On the biaxial strain in the (0001) plane required for a target mean nearest-neighbour distance in Mo4Te3SeS4 (P3m1)

This section determines the biaxial strain in the (0001) plane at which the mean nearest-neighbour distance of Mo4Te3SeS4 (P3m1) reaches 2.5147 Å, within 0.0007 Å. The answer is obtained from rev-vdW-DF2 calculations in VASP. The available runs are restricted to the settings -1, -0.5, 0, +0.5 and +1 %.

A first calculation at 0 % gives 2.5107 Å. It is known that stretching a crystal usually moves its atoms apart. With the present value too low, the appropriate next setting is +1 %, and it gives 2.5181 Å. From the last two runs, a linear estimate puts the target at approximately +0.54 %. The next run is therefore at +0.5 %, the nearest setting available, and gives 2.5144 Å. The result agrees with the target of 2.5147 Å within the tolerance, so no further run is needed.